We want the strain normal to the plane of TaNbC (P3m1) to be -0.8 %, within 0.1 %. The question is which biaxial strain in the (0001) plane gives this. Calculations with PBEsol in VASP 6.6.1 answer it. The runs can be done at -1.5, -0.75, +0.75 and +1.5 %. No other settings are possible.

At -0.75 %, the first calculation gives 0.4 %. We have a value that is too high. It is known that a crystal that is stretched in a plane usually gets thinner across it. This points to +1.5 % as the next setting. That run gives -0.8 %. The target of -0.8 % is reached within the tolerance. The search ends after two runs.